To find a crystal with a mean nearest-neighbour distance of 2.1031 Å (tolerance 0.0300 Å) among 10 crystals of three elements, we calculated candidates individually with AM05 in SIESTA 5.4.2. The mean atomic mass of each candidate is already known and listed below.

| candidate | structure | mean atomic mass (u) |
|---|---|---|
| Mg3ZnO4 | R-3m | 25.3 |
| HfPbO3 | cubic perovskite | 86.7 |
| MgCd4O5 | Cm | 55.4 |
| ZnPbS2 | R-3m | 84.2 |
| Al3GaSb4 | Cm | 79.7 |
| CaIn2Sn | P4/mmm | 97.1 |
| BaZrO3 | cubic perovskite | 55.3 |
| KHgAs | P6_3mc | 104.9 |
| CoNiTe4 | P-3m1 | 104.7 |
| In2SbAs | R3m | 106.6 |

For crystals of three elements, earlier results indicate that the mean nearest-neighbour distance is mostly larger where the mean atomic mass is higher. This served as a guide in the search.

With In2SbAs as the first candidate, the mean nearest-neighbour distance is 2.7066 Å. With the value above the target, we turned to MgCd4O5, whose mean atomic mass is lower at 55.4 u, giving 2.1192 Å. The search among crystals stopped here, with the sought crystal identified after two runs.